The task here is to find the biaxial strain in the (0001) plane that brings the density of GaN (wurtzite) to 6.128 g/cm³, with a tolerance of 0.020 g/cm³. The answer comes from calculations with AM05 using SIESTA 5.4.2. Calculations are available only at the following settings: -2, -1, 0, +1 and +2 %.

At +2 %, the first calculation gives 5.863 g/cm³. The value so far is too low. Since stretching a crystal usually lowers its density, the next setting should lie on the side this indicates, so we try +1 %. It gives 5.952 g/cm³. If we draw a straight line through the last two results, it meets the target near −1.0 %. We run at −1 %, the closest setting available, and obtain 6.136 g/cm³. With this, the target of 6.128 g/cm³ is met within the tolerance, and the search is complete.